For LiNbO3 (R3c), we vary the strain along [11-20] under uniaxial stress and calculate the band gap with HSE06 in VASP 6.6.1 until it meets 4.792 eV, within 0.004 eV. A relaxation with PBE precedes these calculations and supplies the crystal structures. We can run calculations only at 0, +0.8, +1.6 and +2.4 %.

The first run, at 0 %, gives 4.873 eV.
Because the first run already sits at an extreme setting and its value is too high, the search can only move in one direction. The next run takes +0.8 % and yields 4.870 eV.
We keep the direction and extend the step to +1.6 %. The result is 4.830 eV.
The last two runs, joined by a straight line, point to roughly +2.36 %. At +2.4 %, the nearest available setting, the result is 4.792 eV.
This value falls within the tolerance, and the search concludes.